We want the pressure at which MgSe (rock salt) has a band gap of 1.84 eV. A deviation of up to 0.01 eV is acceptable. The calculations use PBEsol in ABINIT. Only the settings 0, 1.5, 3, 4.5 and 6 GPa are open to us.

First run: at 0 GPa, the result is 1.77 eV.

The first run used an extreme setting. Its value is too low. Only settings on one side remain. The next run uses 3 GPa. It gives 1.84 eV. The target was 1.84 eV. This result lies within the tolerance, so we stop after two runs.